Effect of thickness of a film with (001) faces on the density of states near the Fermi level of Cu2Pt (I4/mmm), with a target value in view

At which thickness of a film with (001) faces does the density of states near the Fermi level of Cu2Pt (I4/mmm) reach 0.487 states/eV per atom, within 0.004 states/eV per atom? I answer this with PBEsol calculations in GPAW. The settings I can compute are limited to 4.9, 9.8, 14.7 and 19.6 Å.

The first run, at 14.7 Å, gives 0.401 states/eV per atom.

Too low so far. I probe 4.9 Å to see which way the value moves, and obtain 0.485 states/eV per atom.

It matches the target of 0.487 states/eV per atom within the tolerance. Search complete.